This search concerns WMoTeSe3 (single layer): which strain along a shortest lattice vector under uniaxial stress brings its mean nearest-neighbour distance to 2.5569 Å, within 0.0005 Å? Each run is a calculation with Stillinger-Weber in LAMMPS 22 Jul 2025. The available settings are limited to -1.5, -0.75, 0, +0.75 and +1.5 %, and no runs can be made at other values.

A first run is made at 0 %. It gives 2.5527 Å.

It is known that stretching a crystal usually moves its atoms apart. With the current value too low, this points to +1.5 % as the next setting, which gives 2.5580 Å.

With the target between the values at 0 % and +1.5 %, the next setting is +0.75 %. It yields 2.5556 Å.

Result: no setting found. The target (2.5569 Å) lies between the values from +0.75 % and +1.5 %, two neighbouring settings, and both miss the tolerance. The closest value is 2.5580 Å, from +1.5 %. A linear estimate between them gives about +1.16 %.